## Biaxial strain in the (0001) plane required for a target band gap in Ga3InSe3S (P3m1)

For Ga3InSe3S (P3m1), the biaxial strain in the (0001) plane giving a band gap of 0.818 eV, within 0.040 eV, was sought. The runs used optB88-vdW in VASP 6.6.1. The calculations used structures previously relaxed with PBE+D3(BJ). Runs were available for -2, -1, 0, +1 and +2 %, and only for these.

The run at 0 % came first and yielded 0.637 eV. The value was below the target. With one run only the direction was unknown, so −2 % was tried next, giving 1.053 eV.

The straight line through the last two points crossed the target at about −0.9 %. At −1 %, the nearest setting, the result was 0.840 eV. This was within the tolerance, and the search ended after three runs.